Exercise: which of 8 crystals that contain titanium has a density of states near the Fermi level of 0.35 states/eV per atom, within 0.01 states/eV per atom? The density of states near the Fermi level is calculated one candidate at a time with PBEsol in VASP. The table lists the mean nearest-neighbour distance of every candidate, taken from earlier calculations.

```
candidate  structure  mean nearest-neighbour distance (Å)
La2TiCuS6      Fm-3m                               2.4873
ZrTiSi2       P2_1/m                               2.5291
Ti3CN2          Immm                               2.1112
TiWO5             Pm                               1.8602
TiNbPC           R3m                               2.2628
ZrTiVSi6          P2                               2.5382
TiAlAgPd       F-43m                               2.7084
Ti4Si3Ge        P2/m                               2.5995
```

For crystals that contain titanium, earlier results indicate that the density of states near the Fermi level is mostly higher where the mean nearest-neighbour distance is larger. The choice of candidates follows this trend. The first candidate is La2TiCuS6. Its density of states near the Fermi level comes out as 0.29 states/eV per atom. The result falls short of the target. We therefore choose Ti4Si3Ge, whose mean nearest-neighbour distance is larger (2.5995 Å), and obtain 0.52 states/eV per atom. Linear estimate from the last two points: a mean nearest-neighbour distance of about 2.5166 Å. The closest remaining candidate is ZrTiSi2, at 2.5291 Å, which gives 0.29 states/eV per atom. From the last two results, a linear estimate gives a mean nearest-neighbour distance of roughly 2.5475 Å. Among the candidates left, ZrTiVSi6 is nearest with 2.5382 Å. The result is 0.35 states/eV per atom. The search therefore ends with this crystal.